Target: a volume per atom of 14.227 Å³ ± 0.020 Å³ for ThNi5 (P6/mmm). The setting varied is biaxial strain in the (0001) plane, and each run is a MACE-MPA-0 calculation in MACE 0.3.16. The available settings are limited to -0.75, 0, +0.75 and +1.5 %.

At 0 %, the starting point, the result is 14.078 Å³.

The value so far is too low. Since stretching a crystal usually gives it more volume, the next run used +0.75 %, which gave 14.219 Å³.

This is within the tolerance of the target, so the search ends here.